### Determination of the biaxial strain in the (11-20) plane that yields a prescribed mean nearest-neighbour distance in Al2AsP (P3m1)

The biaxial strain in the (11-20) plane at which the mean nearest-neighbour distance of Al2AsP (P3m1) reaches 2.4124 Å, within 0.0030 Å, is sought here by calculations with PBE in GPAW. The settings considered here are restricted to -2.4, -1.2, 0, +1.2 and +2.4 %.

A first calculation at -1.2 % gives 2.3965 Å. It is known that stretching a crystal usually moves its atoms apart. With the current value too low, the calculation was therefore repeated at +1.2 %, which yielded 2.4283 Å.

A straight line through the last two runs reaches the target at about 0.0 %. The nearest available setting, 0 %, gives 2.4144 Å. The target is thus reached within the tolerance, and the search was completed after three runs.